### Finding a wanted minimum direct gap among crystals of space group Cm that contain germanium

The search covers 10 crystals of space group Cm that contain germanium. The goal is a minimum direct gap of 0.530 eV within 0.040 eV, calculated for each candidate in turn with LDA in SIESTA 5.4.2. A separate r2SCAN relaxation fixed the crystal structures before this step.

The table below lists the mean atomic mass of every candidate, which is already known.

| candidate | mean atomic mass (u) |
|---|---|
| MgSiGeSnN4 | 37.47 |
| Ge2SnTe2Se | 99.69 |
| Ge8Te5Se3 | 91.00 |
| Mg2CdGeO4 | 37.21 |
| MgGe2SnN4 | 43.04 |
| Ge2PbTe2Se | 114.44 |
| Mg2GeSnO4 | 37.99 |
| Si3Ge11 | 63.08 |
| Ge3SnTe4 | 105.88 |
| Si7Ge | 33.65 |

The choice follows a trend from earlier results for crystals of space group Cm that contain germanium. Where the mean atomic mass is higher, the minimum direct gap is mostly smaller. For MgGe2SnN4, the first candidate, you obtain 1.452 eV. Too high, so you choose Ge8Te5Se3, whose mean atomic mass is higher at 91.00 u. The calculation gives 0.475 eV. Too low, so you choose Si3Ge11, whose mean atomic mass is lower at 63.08 u. The calculation gives 0.515 eV. That matches the target of 0.530 eV, and the search ends after three runs.